We look for the strain along [111] under uniaxial stress at which PbSe (rock salt) has a maximum zone-centre phonon frequency without LO shift of 51.59 cm⁻¹. A deviation of up to 0.60 cm⁻¹ is accepted. Each run is a PBEsol calculation with the unnamed plane-wave code. Runs are only possible at -3.6, -2.4, -1.2 and 0 %.

The search begins at -1.2 %, with a result of 57.06 cm⁻¹. This is too high. One run does not show which way to go, so we try -2.4 % next. It gives 61.23 cm⁻¹.

A linear estimate from the last two points puts the target near +0.4 %. We run 0 %, the closest setting. It gives 51.98 cm⁻¹. That is close enough to 51.59 cm⁻¹. We stop after three runs.